The question is which of 12 crystals that contain gallium has a formation energy equal to -2.10 eV/atom to within 0.07 eV/atom. Candidates are calculated one after another with r2SCAN+D3(BJ), using the unnamed code. Values of volume per atom for all candidates are available from earlier calculations and are given in the table.

```
candidate,structure,volume per atom (Å³)
GaB3AsN3,Pmm2,12.2
CaGaN,P4/nmm,15.6
ScGaAu2Se4,P-3m1,24.3
Ga2O3,Pbcn,9.3
ScGaIn2O6,R3,11.6
GaAg2BSe2S2,C2,19.9
Al4GaN5,R-3m,8.4
Al2Ga3InN6,C2/m,9.5
Al3GaGeSb2Te,Cm,27.6
Al4Ga2Tl6Se9S3,Cm,27.0
Ga2CdAs2,Cmmm,20.3
Al3Ga2InN6,P31m,11.4
```

Earlier results for crystals that contain gallium show that those with a larger volume per atom mostly have a higher formation energy. This guides the choice of candidates.

For Al3Ga2InN6, the first crystal calculated, the formation energy comes out as -1.06 eV/atom. Since the value exceeds the target, the search moves to a smaller volume per atom. Ga2O3, at 9.3 Å³, gives -2.06 eV/atom. The search is complete: the crystal sought has been identified after two runs.